The aim is to identify which of 15 films that contain aluminium has an ionisation energy of 6.56 eV within 0.05 eV. Candidates are calculated one after another with revPBE+D3(BJ) in CP2K. The geometries are those obtained from an earlier relaxation with PBEsol.

Values of band gap from earlier calculations are given for each candidate in the following table.

| candidate | crystal structure | film | band gap (eV) |
|---|---|---|---|
| AlP(110) | zinc blende | 15.5 Å | 1.279 |
| GaAlAs2(11-20) | R3m | 12.1 Å | 0.982 |
| Al2O3(0001) | R-3c | 10.8 Å | 4.995 |
| AlGaSbP(11-20) | R3m | 8.2 Å | 0.981 |
| AlIn2BN4(100) | I-4 | 11.4 Å | 0.372 |
| AlInBAs3(100) | Imm2 | 3.8 Å | 0.609 |
| AlIn4Sb2P3(010) | Cm | 4.3 Å | 1.587 |
| Al2Ga2InAs5(100) | I-4m2 | 4.1 Å | 1.452 |
| La2AlGaO6(100) | I4/m | 10.8 Å | 3.412 |
| Al5SbAs4(11-20) | R3m | 8.2 Å | 0.965 |
| AlGaBP3(010) | Imm2 | 7.2 Å | 0.259 |
| AlIn2Cu3O6(100) | C2/m | 14.1 Å | 0.203 |
| GaAlP2(010) | Pmc2_1 | 13.3 Å | 1.724 |
| AlGa2In2P5(11-20) | R3m | 4.0 Å | 2.011 |
| AlCuTe2(11-20) | P3m1 | 6.4 Å | 0.234 |

For films that contain aluminium, it is known from earlier results that a larger band gap is mostly accompanied by a higher ionisation energy. This trend is used to select the next candidate.

1. The search starts with AlCuTe2(11-20), which gives 5.03 eV.
2. This result is below the target, so a crystal with a larger band gap is taken next: La2AlGaO6(100), whose band gap is 3.412 eV. It gives 6.06 eV.
3. From the last two results, a linear estimate points to a band gap of roughly 4.955 eV. Among those left, Al2O3(0001) is closest with 4.995 eV. It returns 6.56 eV.

The search ends here, since this crystal reaches the target of 6.56 eV within the tolerance after three runs.